The Fermi velocity of TaNbC2 (R-3m) as a function of biaxial strain in the (0001) plane

At which biaxial strain in the (0001) plane does the Fermi velocity of TaNbC2 (R-3m) come to 7.10 ×10⁵ m/s, within 0.02 ×10⁵ m/s? I answered this with PBE calculations in VASP 6.6.1. The settings are limited to 0, +1.2, +2.4 and +3.6 %, so any run has to use one of them.

I began with a run at +1.2 % and got 7.13 ×10⁵ m/s. The value is too high, and one run alone does not show the direction. A second run at 0 % gave 7.31 ×10⁵ m/s.

The last step went the wrong way, so I tried +2.4 %, on the other side. It gave 7.04 ×10⁵ m/s. This search ended without a match. +1.2 % and +2.4 % are next to each other among the available settings, and their results enclose 7.10 ×10⁵ m/s, yet both fall outside the tolerance. I record +1.2 % as the closest, with 7.13 ×10⁵ m/s. Interpolating linearly between them puts the target at about +1.6 %.